On the strain along [100] under uniaxial stress required for a prescribed density of states near the Fermi level of CoPtSi2 (Pmc2_1)

The question addressed here is at which strain along [100] under uniaxial stress the density of states near the Fermi level of CoPtSi2 (Pmc2_1) reaches 0.206 states/eV per atom, within 0.004 states/eV per atom. It is answered by r2SCAN calculations in VASP. All values refer to crystal structures that had been relaxed with PBE in an earlier step. Calculations can be carried out only at -2.4, -1.2, 0, +1.2 and +2.4 %.

The first run, at +2.4 %, gives 0.162 states/eV per atom. The search began at an extreme of the available settings. The value obtained there was too low, which leaves only settings on one side. Of these, 0 % is taken next and gives 0.206 states/eV per atom. The result is within the tolerance, so the search is complete after two runs.